Matching a wanted longitudinal speed of sound across crystals of space group Pm-3m

Target: a longitudinal speed of sound of 6.71 km/s within 0.10 km/s, among 12 crystals of space group Pm-3m. Each candidate is calculated in turn with PBEsol in VASP 6.6.1.

The mean nearest-neighbour distance of the candidates, from earlier calculations:

| candidate | mean nearest-neighbour distance (Å) |
|---|---|
| Hf4CN3 | 2.26 |
| Ba3SrF8 | 2.57 |
| GaCo3N | 2.00 |
| LaSc3P4 | 2.74 |
| ScHf3N4 | 2.24 |
| Zr3HfC4 | 2.33 |
| Sr3SnO | 2.76 |
| K4H3Cl | 2.95 |
| La3PbS4 | 2.92 |
| Cs3KCl4 | 3.39 |
| NaAg3Cl4 | 2.73 |
| LiAg3Br4 | 2.82 |

For crystals of space group Pm-3m, earlier results link a larger mean nearest-neighbour distance mostly to a lower longitudinal speed of sound. The choice of candidates follows this.

1. Candidate 1 is LaSc3P4, with a longitudinal speed of sound of 6.38 km/s.
2. Since the target is undershot, the next candidate is NaAg3Cl4, whose mean nearest-neighbour distance is smaller at 2.73 Å, and it returns 3.58 km/s.
3. Contrary to the rule of thumb, NaAg3Cl4 moved the result away from the target. Something besides mean nearest-neighbour distance matters here. The search goes on. Since the result falls short, the next pick has a smaller mean nearest-neighbour distance: GaCo3N at 2.00 Å, yielding 6.70 km/s.

This crystal is the one looked for, and the search ends here.